This search looks for the biaxial strain in the (001) plane that brings the c-axis product of resistivity and mean free path of TiCd (P4/nmm) to 15.89 ×10⁻¹⁶ Ω m² within 0.30 ×10⁻¹⁶ Ω m², using the unnamed code with PBEsol. Only the following settings are available for runs: 0, +1, +2 and +3 %.

To begin, we calculate at 0 %. The result is 19.89 ×10⁻¹⁶ Ω m².

With the first run at the end of the range already too high, every remaining candidate lies on one side. The workflow picks +1 % and obtains 19.36 ×10⁻¹⁶ Ω m².

The last step went the right way but not far enough, so we go further, to +2 %. It gives 16.07 ×10⁻¹⁶ Ω m².

This meets the target within the tolerance. The search took three runs in total.